## Search over pressure for a specified lattice parameter c of MoSeS (Cm)

For MoSeS (Cm), the pressure is sought at which the lattice parameter c equals 5.478 Å to within 0.001 Å. The lattice parameter c is calculated with PET-OMAD-S+D3(BJ) using UPET. The accessible settings are limited to 0, 0.5, 1, 1.5 and 2 GPa, and the answer is therefore confined to these values.

The series began at 0 GPa, with a result of 5.485 Å. The present result is too high, and because pressure usually shortens the lattice parameters, the appropriate side of the range is clear. The next run, at 1 GPa, returned 5.470 Å. The last two results, joined by a straight line, indicate roughly 0.47 GPa. At 0.5 GPa, the closest setting, the result was 5.478 Å. The result agrees with the target of 5.478 Å within the tolerance, so no further runs are needed. The search took three runs.

All runs mentioned so far are summarised below, in the order they were made.

| pressure (GPa) | c (Å) |
|---|---|
| 0 | 5.485 |
| 1 | 5.470 |
| 0.5 | 5.478 |